**Searching crystals that contain tin for a target effective electron mass**

The search covers 15 crystals that contain tin and seeks an effective electron mass of 0.408 mₑ, within 0.010 mₑ. The effective electron mass of each candidate is calculated separately with WC in SIESTA 5.4.2. The crystal structures used in these calculations had previously been relaxed with r2SCAN. The table below lists the band gap of every candidate, taken from earlier calculations.

```
candidate	band gap (eV)
HfSi2SnO8 (Cm)	2.87
SnO2 (P6_222)	1.80
BaAg2SnS4 (I222)	0.46
MgCdSn2O6 (R3)	1.67
La2Sn2O7 (Fd-3m)	2.77
BaSn2PbO6 (P4/mmm)	0.75
Si4GeSnN8 (Pm)	2.90
WSnO5 (Cm)	1.99
ZrHfSn2O8 (P422)	2.89
MgSnO3 (R-3)	2.69
Ca3HfSnO7 (I4mm)	2.95
SiGeSn2O8 (Cmmm)	1.31
CaSn2PbO6 (I-42m)	1.45
SiGeSnO6 (P1)	2.98
HfSn3O8 (C222)	2.30
```

Among crystals that contain tin, a larger band gap mostly goes with a larger effective electron mass, according to earlier results. The search makes use of this.

For MgCdSn2O6, the first candidate, the calculation gives 0.219 mₑ. The result lies below the target. The search therefore moves to HfSn3O8, whose band gap is larger at 2.30 eV, and obtains 0.313 mₑ. The last two results, joined by a straight line, point to a band gap of about 2.94 eV. Ca3HfSnO7, with 2.95 eV, is the closest remaining candidate and gives 0.426 mₑ. A straight line through the last two results places the target at a band gap of about 2.85 eV. Of the remaining candidates, HfSi2SnO8 comes closest with 2.87 eV, and it gives 0.401 mₑ. The crystal therefore meets the requirement, and no further candidate is examined.